We look among 11 crystals of space group Amm2 that contain hydrogen for a density of 6.66 g/cm³ within 0.30 g/cm³, calculating one candidate after another with MACE-MPA-0 in MACE.

The mean atomic mass, already known, is listed for each candidate:

```
candidate,mean atomic mass (u)
YTi2CoH6,24.96
HfTiFe2H2,56.68
TiFe2SnH2,46.71
MgCuSn2H6,33.13
MgFeSn2H6,32.36
TiCrH,33.62
TaCrH,77.98
Zr2VCoH6,29.84
MgHgH3F,41.15
TaNiH,80.22
ZrTiFe2H2,42.13
```

Among crystals of space group Amm2 that contain hydrogen, a higher mean atomic mass has mostly gone with a higher density in earlier results, and the choice follows this.

Start with MgHgH3F: 5.41 g/cm³.

The result is too low. ZrTiFe2H2, with the higher mean atomic mass of 42.13 u, follows and gives 6.73 g/cm³.

The result meets 6.66 g/cm³ within the tolerance, and this crystal is the one looked for.